### Biaxial strain in the (0001) plane as a handle on the minimum direct gap of Al2Ga5InSe8 (P3m1)

At which biaxial strain in the (0001) plane does the minimum direct gap of Al2Ga5InSe8 (P3m1) come to 1.173 eV, within 0.060 eV? Calculations with PBE+D3(BJ) in VASP answer this. For this exercise, the available settings are limited to -3, -1.5, 0, +1.5 and +3 %.

The search begins at 0 %, which gives 0.885 eV. The value is too low. One run alone does not tell the direction, so we try +3 % next and get 0.309 eV. Taking a straight line through the last two points, the target falls at about −1.5 %. Running at the nearest setting, −1.5 %, gives 1.204 eV. That is close enough to 1.173 eV to lie within the tolerance, so the search stops after three runs.